The pressure is sought at which the lattice parameter a of Rb12IBr10Cl (C2/m) reaches 17.5109 Å, within 0.0500 Å. This is answered by calculations with PBEsol in GPAW. The runs are limited to 0, 1.5, 3 and 4.5 GPa.

First, 0 GPa is tried. It gives 18.2959 Å. The present value is too high. The side to search is set by a known relation: pressure usually shortens the lattice parameters. Accordingly 1.5 GPa is used. It yields 17.8458 Å. A straight line through the last two results points to about 2.6 GPa. The closest available setting, 3 GPa, gives 17.5208 Å. This lies within the tolerance of the target. The search is finished after three runs.